To identify which of 8 crystals of space group P-4m2 has a band gap of 3.11 eV, within 0.09 eV, candidates are calculated singly with HSEsol in VASP 6.6.1. The calculations used structures previously relaxed with LDA.

The candidates and their known mean atomic mass are as follows.

```
candidate	mean atomic mass (u)
Li2Zn2AsP	41.76
ScNbO4	33.64
MgHgSe2	95.71
ZnHgSe2	105.98
NbAlO4	30.65
YNbO4	40.97
LaNbO4	49.30
HgCdSe2	117.74
```

Earlier results for crystals of space group P-4m2 show that a higher mean atomic mass mostly comes with a smaller band gap. This trend guides the choice of candidates.

First, HgCdSe2 is calculated. Its band gap is 0.62 eV. Since the value falls short of the target, a crystal with a lower mean atomic mass is chosen next. This is YNbO4, at 40.97 u, which gives 3.05 eV. The search ends here, since this crystal meets the target within the tolerance.